## How we set the distance to the site's neighbours of Al2GaAs2P (Cm) by changing the share of P replaced by Te

What we set out to find was the share of P replaced by Te that brought the distance to the site's neighbours of Al2GaAs2P (Cm) to 2.695 Å within 0.009 Å, using PBEsol calculations in the unnamed code. Only the settings 0, 11.11, 16.67 and 25 % are admissible for the calculations.

We started at 11.11 % and got 2.662 Å.

The value so far was too low. One point could not tell us the direction, so a second run at 16.67 % was needed, and it gave 2.675 Å.

The linear estimate from the last two runs put the target at about 25.2 %, so we went to 25 %, the nearest available setting. That gave 2.697 Å.

So 25 % did it, with 2.697 Å.